Below, the biaxial strain in the (0001) plane is varied for Mn2NiSnO6 (R3) until its maximum atomic spin moment lies within 0.010 μB of 4.059 μB. The calculations were done in VASP 6.6.1 with PBE. Results can be looked up for the settings -1.5, 0, +1.5 and +3 %, but not for any intermediate setting.

A first calculation at 0 % yields 3.913 μB. Too low. Since one point says nothing about the direction, we make a second run at -1.5 %, which gives 3.810 μB. A linear estimate from the last two runs puts the target near +2.1 %. We use the closest available setting, +1.5 %, and get 3.995 μB. From a linear estimate based on the last two runs, the target should lie at about +2.5 %. Running at +3 %, the closest available setting, gives 4.061 μB. The result lies within the tolerance, and no further runs are needed.